Here I try to find, out of 16 crystals that contain aluminium, one whose effective electron mass is 0.684 mₑ within 0.020 mₑ. Each candidate is calculated separately with optB88-vdW in SIESTA.

Earlier calculations provide the minimum direct gap for each candidate, as follows.

\begin{tabular}{lrr}
\hline
candidate & structure & minimum direct gap (eV) \\
\hline
Zn2AlPN4 & I-4 & 3.53 \\
Al2GaInN4 & Pm & 1.69 \\
Al2O3 & R-3c & 5.83 \\
ZnAl4CdO8 & F-43m & 3.20 \\
SrAl2SnO6 & R32 & 0.51 \\
AlIn4P5 & R3m & 0.70 \\
YScAlN3 & P3m1 & 1.58 \\
SrHfAl2O6 & R32 & 3.69 \\
YScAl2O6 & P-3m1 & 4.22 \\
Al4PN3 & Cm & 0.48 \\
Al3Sb2As & I-4m2 & 0.96 \\
AlF3 & R-3c & 7.85 \\
Sc3AlN4 & Imm2 & 1.94 \\
LiLu4AlS8 & F-43m & 1.08 \\
Al5As3P2 & R3m & 2.20 \\
Al2InN3 & P-3m1 & 2.60 \\
\hline
\end{tabular}

For crystals that contain aluminium, a larger minimum direct gap has mostly gone with a larger effective electron mass in earlier results, and this guided my choice.

YScAlN3 comes first, and its effective electron mass is 0.297 mₑ.

The result is too low. I move to a larger minimum direct gap and try SrHfAl2O6 (3.69 eV), which gives 0.677 mₑ.

With this result, the search is complete. This is the crystal I was after.